A crystal with the wanted density among crystals that contain copper

The target was a density of 9.97 g/cm³, within 0.20 g/cm³. The candidates were 12 crystals that contain copper. I calculated one at a time, with PET-OMat-S in UPET. The mean atomic mass is already known for every candidate. Here it is:

```
candidate	structure	mean atomic mass (u)
Cu2SeC2SN2	Pm	36.27
CoCu2SnSe4	C2	77.58
MnCu	R-3m	59.24
Cu3Ag3Sn2	P4mm	93.96
CuAgPdSn	F-43m	99.14
AlCo2Cu2	I4/mmm	54.39
CuRhAs	P-62m	80.46
ZrCuGe2	P4/nmm	75.01
AlNiCu	Pmmm	49.74
Co7Cu3	Amm2	60.32
Cd2CuAg3Sn2Se8	C2	92.57
Cu5Se2S3	R3m	57.19
```

I chose by mean atomic mass. In earlier results for crystals that contain copper, crystals with a higher mean atomic mass mostly have a higher density.

I started with Cu3Ag3Sn2, which gave 9.05 g/cm³.

The result was below the target. So I went to a higher mean atomic mass and chose CuAgPdSn (99.14 u). That gave 9.84 g/cm³.

This one fits, so I stopped here.